Search over the biaxial strain in the (001) plane for a desired in-plane stress of ZrTiO4 (I-4m2)

The target is an in-plane stress of -2.469 GPa for ZrTiO4 (I-4m2), to within 0.400 GPa. Runs with PET-OMAD-S in UPET at different values of the biaxial strain in the (001) plane are used to locate it. Only the settings -1.6, -0.8, +0.8 and +1.6 % were available for the runs.

We begin at -1.6 %, which yields -4.441 GPa. Because more stretching needs more tensile stress, a result that is too low tells us which side of the range to try next. We therefore choose -0.8 % and obtain -2.223 GPa. This lies within the tolerance, which completes the search.